**Adjusting biaxial strain in the (001) plane to set the volume per atom of Nb6As5P (C2)**

Calculations with PBEsol in VASP 6.6.1 were used to find the biaxial strain in the (001) plane at which the volume per atom of Nb6As5P (C2) came to 17.6 Å³, to within 0.1 Å³. Runs were available for 0, +1, +2 and +3 %, and only for these.

A first run was made at 0 %. It gave 16.9 Å³. +1 % was run next and gave 17.1 Å³. It lay on the side indicated by physics, since stretching a crystal usually gives it more volume and the value so far had been too low. Taking a straight line through the previous two runs, the target lay at about +3.5 %. +3 % was the nearest setting available and gave 17.7 Å³. This was within the tolerance, and the search ended after three runs.